# Finding the biaxial strain in the (001) plane that gives HfTiGe2 (Amm2) a target volume per atom

At what biaxial strain in the (001) plane does the volume per atom of HfTiGe2 (Amm2) reach 18.177 Å³, within 0.020 Å³? We answer this with PBE calculations in CP2K. We can carry out calculations at 0, +1, +2 and +3 %, and at no other settings.

The run at 0 % comes out at 17.866 Å³. The current value is too low. As stretching a crystal usually gives it more volume, +1 % is the sensible next step, and it gives 18.041 Å³. Drawing a straight line through the last two results suggests about +1.8 %. The nearest setting we can use is +2 %, giving 18.188 Å³. That meets the tolerance, and the search finishes after three runs.